The task is to find the biaxial strain in the (0001) plane at which ZnCuS2 (P3m1) has a Fermi velocity of 3.866 ×10⁵ m/s. A deviation of 0.020 ×10⁵ m/s is allowed. Each run is a calculation with r2SCAN, done in the unnamed plane-wave code. A calculation is possible at 0, +1, +2 and +3 %, but at no other setting.

The first run is at 0 %. It gives 3.958 ×10⁵ m/s.

The first run used a setting at one end of the range, and its value is too high. Only settings on one side remain. The next run uses +1 %. It gives 3.876 ×10⁵ m/s.

The result lies within the tolerance. We are done after two runs.